# Target volume per atom of Ge4SeS7 (P3m1): scan over biaxial strain in the (0001) plane

The volume per atom of Ge4SeS7 (P3m1) was to be brought to 19.91 Å³, within 0.03 Å³, by choice of the biaxial strain in the (0001) plane. The runs used PBE+D3(BJ) in Quantum ESPRESSO 7.5. Runs were possible only at the following settings: 0, +1, +2 and +3 %.

The first run, at 0 %, gave 19.74 Å³. So far the value had been too low. It is known that stretching a crystal usually gives it more volume. On that basis +1 % was chosen next, and it gave 19.91 Å³. The value lay within the tolerance, which ended the search.